Among 11 crystals that contain molybdenum, one with a Sommerfeld coefficient of 3.841 mJ/(K²·mol of atoms) is sought. The tolerance is 0.030 mJ/(K²·mol of atoms). Candidates are calculated one after another with PBEsol+DMFT in w2dynamics. A prior relaxation with r2SCAN provided the structures for these calculations. The calculations assume a paramagnet at 600 K.

The following table gives the maximum instantaneous d-shell moment of each candidate. The values come from earlier calculations.

\begin{tabular}{lrr}
\hline
candidate & structure & max. instantaneous moment of a d shell (μB) \\
\hline
MoB2 & P6/mmm & 1.746 \\
MoGeO2 & R-3m & 1.634 \\
TaMoN2 & P-6m2 & 1.682 \\
Ta2W4Mo & R-3m & 1.706 \\
Mo3Si & Pm-3n & 1.739 \\
Ta3MoN4 & P-6m2 & 1.663 \\
MoC & rock salt & 1.734 \\
V3MoSi2 & Fmm2 & 1.915 \\
AlIrWMo & Pmmm & 1.708 \\
Al5Mo & R32 & 1.722 \\
Ca3HfMoO7 & I4mm & 1.893 \\
\hline
\end{tabular}

The choice of candidates is guided by earlier results. For crystals that contain molybdenum, those with a larger maximum instantaneous d-shell moment mostly have a larger Sommerfeld coefficient.

1. TaMoN2 is calculated first. It gives 1.319 mJ/(K²·mol of atoms).
2. The result is too low. So the search turns to a larger maximum instantaneous d-shell moment. The choice is V3MoSi2, at 1.915 μB. Its result is 3.835 mJ/(K²·mol of atoms).

This value is close enough to the target. No further crystal is checked.